The search described below seeks the pressure at which InNi2Sb (Immm) has a change in volume per atom of -5.182 %, within 0.200 %, with every run done with PBE in VASP 6.6.1. Runs are available at 2, 4, 6 and 8 GPa and at no other settings, which means the setting in question can only be one of these.

Starting at 2 GPa, the calculation gives -2.013 %. With the first run placed at an extreme setting and its result too high, the remaining choices all lay on one side of it. The search therefore continued with 6 GPa, and the result there was -5.109 %. This lies within the tolerance, so the search ends here after two runs.